**Searching crystals that contain zirconium for a target maximum zone-centre phonon frequency without LO shift**

We calculate the maximum zone-centre phonon frequency without LO shift of 11 crystals that contain zirconium with PBEsol in SIESTA 5.4.2, one candidate at a time, until one comes within 20 cm⁻¹ of 196 cm⁻¹.

The table below lists the mean nearest-neighbour distance of each candidate, taken from earlier calculations.

```
candidate  structure  mean nearest-neighbour distance (Å)
Zr2CoCu           Pm                                2.626
ZrB2          P6/mmm                                2.060
ZrBeSi      P6_3/mmc                                2.362
ZrSe2       fluorite                                2.828
Ba2ZrTaO6     P4/mmm                                2.216
ZrHfC2        P4/mmm                                2.322
ZrS2           Fd-3m                                2.553
Zr3HfS8        P-43m                                2.525
ZrPb       CsCl type                                3.124
ZrHf       CsCl type                                3.041
ZrPt       CsCl type                                2.867
```

For crystals that contain zirconium, earlier calculations suggest that as mean nearest-neighbour distance rises, maximum zone-centre phonon frequency without LO shift tends to fall. The choice of the next candidate follows this trend.

To begin, we calculate ZrS2 and obtain 332 cm⁻¹. We need to come down, so we try ZrPt, whose mean nearest-neighbour distance of 2.867 Å is larger. The calculation gives 134 cm⁻¹. Going by a straight line through the last two points, the target should sit at a mean nearest-neighbour distance of about 2.769 Å. The best match still available is ZrSe2, with 2.828 Å. Its result is 160 cm⁻¹. Too low, so we pick a candidate with a smaller mean nearest-neighbour distance. Zr2CoCu has 2.626 Å and gives 237 cm⁻¹. Summary of the search: the results so far, together with the rule that steered it, place the wanted mean nearest-neighbour distance between 2.626 Å and 2.828 Å. None of the candidates left untried falls within those bounds, so the search ends with no match. The closest value came from ZrSe2, at 160 cm⁻¹.